In this section I try to find which of 9 crystals that contain aluminium has a band gap of 2.69 eV to within 0.20 eV, calculating the band gap of one candidate after another with optB88-vdW in SIESTA 5.4.2. The following table gives the mean atomic mass of each candidate, which was known before the search.

| candidate | mean atomic mass (u) |
|---|---|
| Al4Te2SeS (P3m1) | 59 |
| YAlO3 (Pnma) | 33 |
| LaLuAl2O6 (R32) | 46 |
| AlCu2Ag (R3m) | 65 |
| TaAl (P4/mmm) | 104 |
| Al4CuRh (I422) | 46 |
| AlIn2AsP2 (P3m1) | 66 |
| Al3InP4 (P-43m) | 40 |
| AlIn4P5 (R3m) | 64 |

Since earlier results for crystals that contain aluminium show that a higher mean atomic mass generally comes with a smaller band gap, this was used as a guide in the search. I started with Al4Te2SeS, and its band gap comes out as 1.01 eV. Since the result is too low, I chose a crystal with a lower mean atomic mass next, namely Al3InP4 (40 u), and it gives 1.81 eV. Because the last result is too low, YAlO3 was taken next, as its mean atomic mass of 33 u is lower, and the calculation gives 5.62 eV. Over three runs, no crystal with the desired properties turned up. According to the guiding rule and the values computed along the way, the mean atomic mass of the wanted crystal ought to lie between 33 u and 40 u, but none of the remaining candidates does. The nearest value we reached was Al3InP4's, at 1.81 eV.